Finding the strain along [001] under uniaxial stress at which TiAl (P4/mmm) reaches a chosen uniaxial stress

Using LAMMPS with EAM, several runs were made to find the strain along [001] under uniaxial stress at which TiAl (P4/mmm) has a uniaxial stress of -1.23 GPa, allowing a difference of 0.10 GPa. No settings other than -1, -0.5, +0.5 and +1 % can be used in the calculations.

At +0.5 %, the first calculation gives 0.64 GPa.
Because more stretching needs more tensile stress, and the value at this point is too high, it makes sense to move to -0.5 %. This run gave -0.64 GPa.
Following a straight line through the last two points, the target should be reached at about -0.96 %. At -1 %, the closest setting available, the result is -1.24 GPa.
This result is close enough to the target of -1.23 GPa, and the search stops after three runs.